We search among 8 films with (001) faces for a crystal with an ionisation energy of 5.83 eV, within 0.09 eV. We calculate the ionisation energy for one candidate at a time with PBE+D3 in CP2K 2026.2. All calculations use structures that we first relax with PBEsol. We list the band gap of all candidates, taken from earlier calculations, in the table below.

| candidate | crystal structure | film | band gap (eV) |
|---|---|---|---|
| Mg5Zn2O7(001) | C2/m | 13.2 Å | 1.968 |
| LiAlO2(001) | P4_12_12 | 9.4 Å | 3.863 |
| BaCl2(001) | Pnma | 18.7 Å | 5.115 |
| BaI2(001) | Pnma | 21.1 Å | 3.525 |
| LaGaO3(001) | Pnma | 11.0 Å | 2.544 |
| MgSiO3(001) | C2/c | 4.9 Å | 3.324 |
| Mg2ZnO3(001) | Immm | 17.9 Å | 1.381 |
| Al2O3(001) | C2/m | 10.9 Å | 2.697 |

The choice follows a trend from earlier results: among films with (001) faces, a larger band gap mostly comes with a higher ionisation energy.

Our first calculation, for Mg2ZnO3(001), gives 4.18 eV.

This is too low, so we turn to a crystal with a larger band gap: MgSiO3(001), with a band gap of 3.324 eV, gives 5.82 eV.

This crystal fulfils the criterion, which concludes the search.